The task is to find which of 9 crystals of space group Immm that contain nitrogen has an effective hole mass of 0.446 mₑ, within 0.010 mₑ. The effective hole mass is calculated for one candidate at a time, with PBEsol in Quantum ESPRESSO. The minimum direct gap of each candidate is known from earlier calculations. The table lists these values.

```json
[
  {"candidate": "Hf2TeN2", "minimum direct gap (eV)": 0.82},
  {"candidate": "AlGa2N3", "minimum direct gap (eV)": 1.38},
  {"candidate": "Hf2SeN2", "minimum direct gap (eV)": 1.97},
  {"candidate": "GaIn2N3", "minimum direct gap (eV)": 0.40},
  {"candidate": "ScIn2N3", "minimum direct gap (eV)": 1.37},
  {"candidate": "Sc2AlN3", "minimum direct gap (eV)": 1.54},
  {"candidate": "Sc2GaN3", "minimum direct gap (eV)": 1.67},
  {"candidate": "Sc4Al3N7", "minimum direct gap (eV)": 0.70},
  {"candidate": "Sc4InN5", "minimum direct gap (eV)": 0.74}
]
```

The choice of candidates is guided by earlier results. For crystals of space group Immm that contain nitrogen, those with a larger minimum direct gap mostly have a smaller effective hole mass. The search starts with AlGa2N3. The result is 0.585 mₑ. The result is too high. So the search turns to a larger minimum direct gap. The choice is Hf2SeN2, at 1.97 eV. Its result is 0.366 mₑ. By a straight line through the last two points, the target lies near a minimum direct gap of 1.75 eV. Of the candidates left, Sc2GaN3 is closest, with 1.67 eV. It yields 0.441 mₑ. The result matches the target of 0.446 mₑ within the tolerance. The search ends with this crystal.